A survey of sheets that contain tellurium for a chosen effective electron mass

Which of 11 sheets that contain tellurium has an effective electron mass of 0.107 mₑ, within 0.010 mₑ? To find out, the effective electron mass is calculated for one candidate at a time with PBE+D3(BJ) in VASP 6.6.1.

Earlier calculations give the minimum direct gap of each candidate, and these values are listed in the table below.

```
candidate              form  minimum direct gap (eV)
GaIn3Te2Se2    single layer                     1.25
Bi2Te3             3 layers                     0.46
Al6Te3Se2S     single layer                     1.54
CuTe2Cl            2 layers                     0.70
ScSb3Te4Se2    single layer                     1.03
SnSb2Te2Se2    single layer                     0.48
AlGaIn2Te2Se2      2 layers                     0.86
Hf3TeS5            2 layers                     1.27
MoTe4Br        single layer                     1.05
BiSbTe3            3 layers                     0.34
GaIn5Te2Se4        2 layers                     0.90
```

Among sheets that contain tellurium, a larger minimum direct gap has mostly gone together with a larger effective electron mass in earlier results, and the search uses this to decide which candidate to try.

1. We start with CuTe2Cl, for which the calculation gives 2.692 mₑ.
2. Because the last value is too high, the next candidate should have a smaller minimum direct gap. Bi2Te3, at 0.46 eV, is chosen and yields 0.081 mₑ.
3. Drawing a straight line through the two latest results, we expect the target near a minimum direct gap of 0.46 eV. The closest remaining candidate is SnSb2Te2Se2 (0.48 eV), which yields 0.157 mₑ.

At this point the search comes to an end without finding the crystal it was after. Both the guiding rule and the earlier results indicate a minimum direct gap between 0.46 eV and 0.48 eV, but among the candidates not yet tried there is none whose minimum direct gap lies between these bounds. The closest of the computed values was that of Bi2Te3, namely 0.081 mₑ.